Target: a maximum zone-centre phonon frequency without LO shift of 1845.9 cm⁻¹ for NbH (I4/mmm), within 10.0 cm⁻¹. Calculations with PBEsol in CP2K 2026.2 search over biaxial strain in the (001) plane. Runs can be made at -1.5, -0.75, 0, +0.75 and +1.5 % and at no other settings.

Starting at 0 % gives 1728.2 cm⁻¹.

One run cannot tell which way raises the value. A run at +1.5 % gives 1852.6 cm⁻¹.

That is close enough to 1845.9 cm⁻¹, within tolerance, so no further run is made.

Between runs, interpolation places exactly 1845.9 cm⁻¹ near +1.419 %.